Which of 12 silicon-doped crystals has a substitution energy of 0.611 eV, within 0.100 eV? To find out, the substitution energy is calculated with MACE-MPA-0 in MACE for one candidate at a time. As a starting point, earlier calculations supply the change in volume per atom of each candidate, summarised below.

| candidate | crystal structure | defect | change in volume (%) |
|---|---|---|---|
| Al3B2AsP4 | R3m | Si-doped, cell of 40 atoms | 0.25 |
| InN | wurtzite | Si-doped, cell of 36 atoms | 2.83 |
| SnS2 | Fd-3m | Si-doped, cell of 24 atoms | −3.09 |
| Ge3N4 | P31c | Si-doped, cell of 28 atoms | 2.39 |
| Al4PN3 | Pm | Si-doped, +1.5% biaxial strain in the (001) plane, cell of 32 atoms | 3.23 |
| GaIn3As2P2 | P-4m2 | Si-doped, cell of 32 atoms | −0.57 |
| Mn3Al10 | P6_3/mmc | Si-doped, cell of 26 atoms | −0.67 |
| MgAl2O4 | Imma | Si-doped, cell of 28 atoms | −0.07 |
| TiTaAl4 | Amm2 | Si-doped, cell of 36 atoms | −0.61 |
| Ga4PN3 | P-43m | Si-doped, cell of 32 atoms | 3.22 |
| Al2NiCu | P2/m | Si-doped, cell of 32 atoms | −0.52 |
| CeOs4P12 | Im-3 | Si-doped, cell of 34 atoms | 0.44 |

To guide the choice, we rely on earlier results for silicon-doped crystals: in these, a larger change in volume per atom is mostly found together with a higher substitution energy. Our first calculation is for Si-doped Al4PN3, and the result is 4.587 eV. Too high. Following the rule of thumb, we move to a smaller change in volume per atom and calculate Si-doped SnS2 (−3.09 %), which gives −0.191 eV. Too low. Following the rule of thumb, we move to a larger change in volume per atom and calculate Si-doped Mn3Al10 (−0.67 %), which gives 0.322 eV. The linear estimate from the last two results is a change in volume per atom of about 0.69 %. Among the remaining crystals, Si-doped CeOs4P12, with 0.44 %, is nearest, and its value is 0.641 eV. This value lies within the tolerance of the target, so this crystal is the one we were looking for.